Task: among 10 crystals of space group R-3m that contain copper, find one with a Fermi velocity of 5.252 ×10⁵ m/s, within 0.300 ×10⁵ m/s. Each candidate is calculated in turn with r2SCAN in VASP 6.6.1. The geometries used here were relaxed with another method, PBEsol. The table below gives the known mean atomic mass of each candidate.

```
candidate  mean atomic mass (u)
AlCu                         45
CuPt                        129
CuBi                        136
CoCu                         61
ZrCu                         77
CoCuS2                       47
NbCu                         78
InCu                         89
Cu3Au                        97
CuSn                         91
```

Among crystals of space group R-3m that contain copper, earlier results link mean atomic mass and Fermi velocity. A higher mean atomic mass mostly means a higher Fermi velocity. We pick candidates on that basis.

The calculation for CuPt comes first. It gives a Fermi velocity of 8.220 ×10⁵ m/s.

Above the target. The next candidate, Cu3Au, has a lower mean atomic mass of 97 u. It gives 11.223 ×10⁵ m/s.

The result for Cu3Au moved away from the target. This goes against the rule of thumb. So the mean atomic mass is not all that counts. The search goes on. Since the result exceeds the target, the next choice is CoCuS2, whose mean atomic mass of 47 u is lower. It yields 3.516 ×10⁵ m/s.

A straight line through the last two results puts the target at a mean atomic mass of about 58 u. Of those left, CoCu comes nearest, with 61 u. It gives 5.302 ×10⁵ m/s.

This crystal matches the target. The search ends.